Tuning the band gap of SnSe2 (single layer) by biaxial strain in its plane

Problem: find the biaxial strain in its plane for which the band gap of SnSe2 (single layer) equals 0.82 eV within a tolerance of 0.01 eV. Calculations use PBE in CP2K 2026.2. Consider only -1.5, 0, +1.5 and +3 %, since runs at any other setting are not possible here.

The run at 0 % returns 0.77 eV.

The value is below the target, and a single point gives no direction. We therefore try -1.5 %, which gives 0.71 eV.

From the last two runs, a linear estimate gives +1.2 %. The run at the nearest setting, +1.5 %, yields 0.82 eV.

The value 0.82 eV at +1.5 % satisfies the condition. The search ends after three runs.